This search covers 16 crystals that contain oxygen. We seek a band gap of 5.90 eV within 0.20 eV. Each candidate is calculated in turn with RPBE in ABINIT. The structures come from an earlier relaxation with PBE.

The mean atomic mass is known for every candidate. It is listed below.

```
candidate            mean atomic mass (u)
GaBiO3 (R32)                        65.34
Sr2ZrHfO6 (P4/mmm)                  54.09
YAlO3 (P6_3/mmc)                    32.78
GaBiO3 (R3c)                        65.34
Si2GeO6 (C2)                        24.98
SiO2 (Pna2_1)                       20.03
GeSnO3 (Amm2)                       47.87
Ba3Zr2HfO9 (P4/mmm)                 61.13
SiGeO4 (Cmmm)                       27.45
SnO2 (C2/c)                         50.24
LiNbO3 (R3c)                        29.57
GaInBi2O6 (R3)                      69.85
SnSiO4 (P2_1)                       35.13
SiSn3O8 (Cmmm)                      42.68
LiBiO3 (R-3c)                       52.78
YAlO3 (R-3c)                        32.78
```

In earlier results for crystals that contain oxygen, a smaller band gap mostly comes with a higher mean atomic mass. Candidates are chosen with this in mind. The first candidate is Sr2ZrHfO6. Its band gap comes out at 3.52 eV. Since the value is too low, we try LiNbO3. Its mean atomic mass of 29.57 u is lower. The result is 3.56 eV. Below the target, the search moves to a lower mean atomic mass and takes SiO2 (20.03 u). This gives 5.83 eV. The tolerance is met. The search is complete after three runs.